At which pressure does the minimum direct gap of Rb2S (antifluorite) reach 2.606 eV, within 0.020 eV? We answer this with PBEsol calculations in Elk 10.4.9. Settings available for runs: 0, 1, 2 and 3 GPa. Intermediate values are not covered.

The first run, at 0 GPa, gives 2.421 eV. 1 GPa is tried next and gives 2.596 eV. It was the only direction left, because the first run used an extreme setting and its value was too low. This is within the tolerance, so the search ends.